Screening films that contain germanium for a given work function

Which of 11 films that contain germanium has a work function of 4.155 eV, within 0.050 eV? The work function is calculated with PBEsol in the unnamed plane-wave code, one candidate at a time. Earlier calculations give the following values of mean nearest-neighbour distance for the candidates.

```
candidate,crystal structure,film,mean nearest-neighbour distance (Å)
Zr2TaGe2(101),P4/mbm,9.9 Å,2.6379
W2MoSi4Ge2(100),Fmm2,6.9 Å,2.5479
Ta7Ge2C5(11-20),–,"11 Å, Ge at the surface",2.2790
Fe2Co3Ge(10-10),P-3m1,6.9 Å,2.3385
Pt4SiGe2Pb(001),–,"11 Å, Pb at the surface",2.4692
HfPtGe2(100),Pmn2_1,7.6 Å,2.5949
PtGe(010),Pnma,5.5 Å,2.4578
NiPtGe(010),Pmmn,11.0 Å,2.3743
CoNi2PtSi2Ge2(001),–,"9 Å, Pt at the surface",2.3552
Sc5GeTe4(110),I4/m,12.9 Å,2.7360
W3Si4Ge2(100),C2/m,6.0 Å,2.4245
```

In previous results for films that contain germanium, the work function is mostly smaller when the mean nearest-neighbour distance is larger. That trend guides which candidate to try.

The search begins with Pt4SiGe2Pb(001), whose work function is 3.885 eV. Below the target. Next is NiPtGe(010), with a mean nearest-neighbour distance of 2.3743 Å, which is smaller. The calculation gives 5.012 eV. The linear estimate from the last two results is a mean nearest-neighbour distance of about 2.4465 Å. The closest remaining candidate is PtGe(010) (2.4578 Å). It gives 4.752 eV. No crystal was found. Over three runs, the results narrowed the expected mean nearest-neighbour distance to the range from 2.4578 Å to 2.4692 Å, and the rule used for the search points to the same range. None of the remaining candidates has a mean nearest-neighbour distance there. Pt4SiGe2Pb(001) came closest, with 3.885 eV.